We want to find the biaxial strain in the (0001) plane at which TaNbC2 (P-6) has a density of 10.28 g/cm³, give or take 0.03 g/cm³. To find it, we run PET-MAD-S 1.6 in UPET. We can only run the calculation at a fixed set of settings, namely -1.2, 0, +1.2 and +2.4 %.

Our first setting is 0 %, and it gives 10.08 g/cm³.

The current value is too low. It is known that stretching a crystal usually lowers its density. Following that, the next setting is -1.2 %, with a result of 10.28 g/cm³.

This result is within the tolerance, which ends the search.